Tuning the density of Ba2Ti2Co2As4O (I4/mmm) by biaxial strain in the (001) plane

For Ba2Ti2Co2As4O (I4/mmm), the question is which biaxial strain in the (001) plane gives a density of 6.12 g/cm³ within 0.01 g/cm³. Each run is a PBE calculation in VASP. The entries for this crystal cover -1.2, 0, +1.2 and +2.4 % and no other settings.

The search begins at 0 % with a result of 6.05 g/cm³.

The last result is too low. As stretching a crystal usually lowers its density, the next candidate is -1.2 %, whose run gives 6.12 g/cm³. The result meets the target of 6.12 g/cm³ within the tolerance. The search is complete.